Using VASP with PBEsol, we locate the pressure at which Sc2AlIn3N6 (Pmm2) reaches a lattice parameter a of 3.1351 Å to within 0.0020 Å. The available settings are limited to 0, 2, 4 and 8 GPa.

The first run, at 2 GPa, gives 3.1627 Å. So far the result is too high. From physics, pressure usually shortens the lattice parameters. This points to 8 GPa, and the run gives 3.1352 Å. The result meets the target of 3.1351 Å within the tolerance, so the search stops after two runs.